The target is a bulk modulus of 74.45 GPa, with a tolerance of 1.00 GPa, among 11 crystals of space group P-4m2 that contain arsenic. Each candidate is calculated in turn with PBE in VASP 6.6.1.

From earlier calculations, the candidates have the following values of the volume per atom.

| candidate | volume per atom (Å³) |
|---|---|
| AlBAs2 | 18.5 |
| In2AsN | 22.1 |
| GaAlAs2 | 23.7 |
| Al4Sb3As | 28.5 |
| InBAs2 | 20.9 |
| GaIn3As2P2 | 26.5 |
| Ga3AlAs4 | 23.7 |
| AlGaIn2As4 | 26.5 |
| Al2AsP | 22.1 |
| Ga2AsN | 17.1 |
| Ga2AsP | 22.2 |

Earlier results for crystals of space group P-4m2 that contain arsenic show that those with a larger volume per atom mostly have a lower bulk modulus. This guides the choice of candidates.

Starting with AlBAs2, the calculation gives 88.90 GPa. With the result too high, In2AsN follows, having a larger volume per atom of 22.1 Å³. It gives 72.86 GPa. That is too low, so a crystal with a smaller volume per atom comes next: InBAs2, with 20.9 Å³. It gives 73.91 GPa. This crystal is the one that was looked for, found after three runs.